# Search among crystals that contain aluminium for a crystal with a set band gap

The question addressed is which of 9 crystals that contain aluminium has a band gap of 3.438 eV, within 0.200 eV. The band gap is calculated one candidate at a time with RPBE in VASP. Below, the candidates are listed together with their volume per atom, known from earlier calculations.

| candidate | structure | volume per atom (Å³) |
|---|---|---|
| Nb4Al2CN | P-3m1 | 14.748 |
| Hf3Ti3Al2Pt | Amm2 | 19.195 |
| AlAs | rock salt | 19.023 |
| TiAl2PbO6 | I-42m | 10.723 |
| AlBAsN | R3m | 12.866 |
| YAlO3 | R-3 | 11.791 |
| Ti2Al5Mo | P4/mmm | 16.036 |
| AlCu | P4/nmm | 14.174 |
| AlBN2 | P3m1 | 8.492 |

The selection is guided by a trend seen in earlier results for crystals that contain aluminium: where the volume per atom is larger, the band gap is mostly smaller.

A first calculation was made for Hf3Ti3Al2Pt, giving 0.000 eV.

Since the result was too low, AlBAsN was chosen next for its smaller volume per atom of 12.866 Å³. A value of 0.423 eV was obtained.

The value is too low. The search moves to a smaller volume per atom. For AlBN2, with 8.492 Å³, the result is 4.313 eV.

The linear estimate based on the last two results is a volume per atom of about 9.476 Å³. Since TiAl2PbO6, with 10.723 Å³, comes nearest among the remaining candidates, it was chosen, and 1.055 eV was found.

The search has been concluded without a match. On the basis of the results obtained so far and the rule used to guide the search, the wanted crystal is expected to have a volume per atom between 8.492 Å³ and 10.723 Å³, but none of the untried candidates falls in that range. The closest result, 4.313 eV, was obtained for AlBN2.